**Screening of crystals of space group Pmm2 for minimum direct gap**

Which of 12 crystals of space group Pmm2 has a minimum direct gap of 0.535 eV, within 0.050 eV? The minimum direct gap is calculated for one candidate at a time with LDA in CP2K 2026.2. Earlier calculations provide the formation energy for every candidate, as shown below.

| candidate | formation energy (eV/atom) |
|---|---|
| Al2GaBP4 | -0.37 |
| MgCdI2Br2 | -1.22 |
| Cd4Te3Se | -0.40 |
| VInPb2O6 | -1.87 |
| AlGa3SbP3 | -0.34 |
| Ti2BrN2Cl | -1.89 |
| AlGa7Sb8 | -0.15 |
| Ga6AsP5 | -0.41 |
| CdPbSeS | -0.38 |
| Si5Ge6Sn | 0.05 |
| Si3Ge5 | 0.02 |
| ZnSn3O4 | -1.32 |

In earlier results for crystals of space group Pmm2, those with a higher formation energy mostly showed a smaller minimum direct gap. Candidates are chosen with this in mind.

1. Starting with VInPb2O6, the result is 1.150 eV.
2. Too high, so the search turns to a higher formation energy, choosing ZnSn3O4 (-1.32 eV/atom), which gives 1.623 eV.
3. Contrary to the rule of thumb, ZnSn3O4 departs further from the target, showing that formation energy does not decide alone. To lower the result, Si3Ge5, with a higher formation energy of 0.02 eV/atom, is calculated next: 0.566 eV.

It is thus the crystal sought, found after three runs.